Selecting from crystals that contain lanthanum by density of states near the Fermi level

The aim is to find, among 13 crystals that contain lanthanum, a crystal whose density of states near the Fermi level is 0.371 states/eV per atom to within 0.040 states/eV per atom. Candidates are calculated one after another using PBEsol in Quantum ESPRESSO 7.5.

For each candidate, the mean nearest-neighbour distance has already been calculated. These values are as follows.

| candidate | structure | mean nearest-neighbour distance (Å) |
|---|---|---|
| LaRu2P2 | I4/mmm | 2.4943 |
| La2ScTiO6 | P4/mmm | 2.1317 |
| LiLa | CsCl type | 3.3024 |
| LaCoPb2 | Cmcm | 2.7246 |
| LaH2 | rutile | 2.2334 |
| LaCuPS | P4/nmm | 2.6238 |
| LaGaCd | P-6m2 | 2.9183 |
| LaFeS3 | cubic perovskite | 2.4401 |
| LaSi2 | I4/mmm | 2.4714 |
| KLaHfNbO6 | F-43m | 2.1743 |
| La2Sc2SiSn | I4mm | 3.0107 |
| La2Co3 | Cmce | 2.5757 |
| LaAlPb | I4_1md | 2.9088 |

In earlier results for crystals that contain lanthanum, the mean nearest-neighbour distance and the density of states near the Fermi level mostly rise together, so that a larger mean nearest-neighbour distance tends to accompany a higher density of states near the Fermi level. This informs the choice of candidate. LaSi2 is calculated first. Its density of states near the Fermi level is 0.482 states/eV per atom. The last value being too high, LaH2 follows, with a smaller mean nearest-neighbour distance of 2.2334 Å. It returns 0.505 states/eV per atom. LaH2 does not follow the expected trend: its result lies further from the target. This shows that mean nearest-neighbour distance is not all that counts. The search continues. Since the value exceeds the target, the next candidate has a smaller mean nearest-neighbour distance. This is La2ScTiO6 (2.1317 Å), which yields 0.388 states/eV per atom. With this result inside the tolerance, the crystal is identified and the search stops.